Using r2SCAN in VASP 6.6.1, we look for the biaxial strain in its plane at which AgF (single layer) reaches a film height of 2.988 Å, allowing 0.020 Å either way. Only a fixed set of settings is available for runs, namely -2, -1, 0, +1 and +2 %.

Our first run is at +1 %, with a result of 2.787 Å. That falls short of the target. To see which way to go we need a second run, at 0 %, and it gives 2.882 Å. A straight line through the last two runs reaches the target at about -1.1 %. The nearest available setting is -1 %, which gives 2.986 Å. This falls inside the tolerance, so the search is finished.